The target was a volume per atom of 18.60 Å³, within 0.30 Å³, for ZnS (wurtzite), to be reached by choosing the share of Zn replaced by Cd. The calculations were done with LDA in CP2K. Only 0, 33.3, 66.7, 83.3 and 100 % were available as settings for the runs.

The first run, at 66.7 %, gave 22.33 Å³. The value exceeded the target, and one run alone gave no direction. A run at 100 % followed and gave 24.43 Å³. A straight line through the last two runs reached the target at about 8 %. The nearest available setting was 0 %, which gave 18.71 Å³. The result matched the target of 18.60 Å³ within the tolerance, and no further runs were made.